### The volume per atom of Si9Ge5 (R3m) as a function of strain along [0001] under uniaxial stress: locating the target

We want the strain along [0001] under uniaxial stress at which the volume per atom of Si9Ge5 (R3m) comes to 20.946 Å³, give or take 0.020 Å³, and we are finding it with LDA in SIESTA 5.4.2. Runs are only possible at -1.5, -0.75, 0, +0.75 and +1.5 %.

At 0 %, the starting point, the result is 20.748 Å³. Our current value is too low, and stretching a crystal usually gives it more volume. That tells us which side to search, so the next setting was +1.5 %, giving 20.957 Å³.

That is within the tolerance, so the search ends here after two runs. For exactly 20.946 Å³, interpolation between the runs gives a setting of about +1.421 %.